Sought: the biaxial strain in the (001) plane at which AlNi3 (Cu3Au type) has a volume per atom of 10.961 Å³, within 0.020 Å³. Calculations with PBEsol in the unnamed code. Of all settings, only -2, -1, 0, +1 and +2 % can be used for runs.

First run at 0 % gives 10.895 Å³. It is known that stretching a crystal usually gives it more volume. With the value too low, this favours +1 %, which gives 10.972 Å³. The search is complete after two runs, as this result lies within tolerance. Interpolation between runs puts exactly 10.961 Å³ at about +0.86 %.